To find the pressure at which the lattice parameter c of AlCuO2 (R-3m) comes to 16.849 Å (within 0.010 Å), I did a series of rigid-ion Morse calculations with LAMMPS. The setup allows runs at 0, 4, 8, 12 and 16 GPa, but not at any other setting.

Starting at 0 GPa, the calculation gave 16.973 Å. With the current value too high, and given that pressure usually shortens the lattice parameters, the sensible next step was 4 GPa. It produced 16.910 Å. A linear estimate from the last two runs gives about 7.9 GPa. Running at 8 GPa, the nearest setting available, gave 16.856 Å. That was close enough, so the search ended after three runs.